# Finding the pressure at which LiAlSi (half-Heusler) reaches a target change in volume per atom

Our aim is to find the pressure at which LiAlSi (half-Heusler) has a change in volume per atom of -11.0 %, within 0.4 %. To this end we carry out a series of rSCAN calculations in GPAW 26.7.0. The only settings at which we can run the calculation are 2.5, 5, 7.5 and 10 GPa.

Starting at 7.5 GPa, we obtain -8.8 %. Since the result is too high and one point does not reveal the direction, we try 10 GPa next and obtain -11.1 %. That falls within the tolerance, so no further runs are needed, and the search is complete after two runs.